The goal is to find the strain along [010] under uniaxial stress at which the transverse strain for BaSrHf2O6 (P4/mmm) comes to 0.291 %, within 0.050 %. I ran PBE calculations in VASP at several settings. The calculations can only be done at -2, -1, +1 and +2 %. Any answer has to come from that set.

I started at +1 % and got -0.247 %. The current value is too low, and a crystal that is stretched in one direction usually shrinks across it. That makes -1 % the sensible next step. It gave 0.258 %. This one is inside the tolerance, which ends the search.